# Which biaxial strain in the (001) plane gives In4Se3S3 (P2/m) the wanted density

Question: which biaxial strain in the (001) plane brings the density of In4Se3S3 (P2/m) to 5.326 g/cm³, within 0.020 g/cm³? Method: r2SCAN+D3(BJ) in the unnamed code. The settings that can be computed are -3, -1.5, 0, +1.5 and +3 %.

At 0 %, the first result is 5.416 g/cm³. So far the result is too high. Since stretching a crystal usually lowers its density, the search moves to +3 %. The value there is 5.229 g/cm³. The next setting comes from a straight line through the last two runs, which gives about +1.4 %. The nearest available choice is +1.5 %. The run there gives 5.319 g/cm³. The result meets the target within the tolerance. No further runs are needed.